For Sr2HfSnO6 (P4/mmm), the pressure giving a volume per atom of 12.98 Å³ (within 0.04 Å³) is determined by PET-MAD-S 1.6 calculations in UPET 0.3.1. Calculations are available only at 0, 3, 6, 9 and 12 GPa.

Starting at 0 GPa, the result is 13.67 Å³.

Because pressure lowers the volume per atom, a value that is too high points to the next setting, 3 GPa. It gives 13.43 Å³.

Fitting a straight line to the last two runs puts the target near 8.6 GPa. At 9 GPa, the nearest available setting, the result is 13.01 Å³.

With the target of 12.98 Å³ met within tolerance, no further run is needed. The search took three runs.